**A search among crystals that contain scandium for a given maximum zone-centre phonon frequency without LO shift**

Using PBEsol in Quantum ESPRESSO, we calculate the maximum zone-centre phonon frequency without LO shift of 14 crystals that contain scandium one by one until one reaches 191.58 cm⁻¹ within 20.00 cm⁻¹. The table below lists the bulk modulus of every candidate from earlier calculations.

| candidate | bulk modulus (GPa) |
|---|---|
| ScRhS (half-Heusler) | 135.17 |
| ScGa5N6 (P-4m2) | 179.64 |
| ScAlN2 (R3m) | 166.41 |
| YSc2Al3N6 (C2/m) | 209.72 |
| ScAl (CsCl type) | 81.31 |
| ScIn3 (Cu3Au type) | 65.90 |
| Y2ScInN4 (C2/m) | 177.70 |
| YSc2N3 (P-3m1) | 195.64 |
| ScAl2GaN4 (Pm) | 179.83 |
| Sc2CdO4 (R3m) | 152.00 |
| ScGaN2 (P4/mmm) | 208.99 |
| YSc4N5 (I4/m) | 200.33 |
| ScGaCu2 (Heusler) | 123.58 |
| YScAlN3 (P3m1) | 202.83 |

The choice follows a trend in earlier results for crystals that contain scandium: a higher bulk modulus usually comes with a higher maximum zone-centre phonon frequency without LO shift.

The first candidate is ScGaCu2, and its maximum zone-centre phonon frequency without LO shift comes out as 265.13 cm⁻¹. The result exceeds the target. We therefore pick ScAl, whose bulk modulus is lower at 81.31 GPa, and obtain 290.79 cm⁻¹. Contrary to the rule of thumb, ScAl takes the value further from the target. The bulk modulus alone does not decide the outcome, and we continue. Since the value lies above the target, we choose a lower bulk modulus and calculate ScIn3 (65.90 GPa), which gives 190.85 cm⁻¹. This crystal meets 191.58 cm⁻¹, and the search concludes.